For Y2GaInO6 (P-6m2), we search for the pressure that brings the volume per atom to 13.522 Å³, accepting any result within 0.020 Å³. All runs use PBE in VASP. Runs are available at 0, 1.5, 3 and 6 GPa and at no other settings.

The first run, at 0 GPa, gives 13.649 Å³.
The value obtained so far is too high. Since pressure lowers the volume per atom, the next run uses 3 GPa, which gives 13.387 Å³.
At 1.5 GPa, the available setting closest to the linear estimate of 1.5 GPa from the last two runs, the result is 13.515 Å³.
With this result inside the tolerance, we stop after three runs.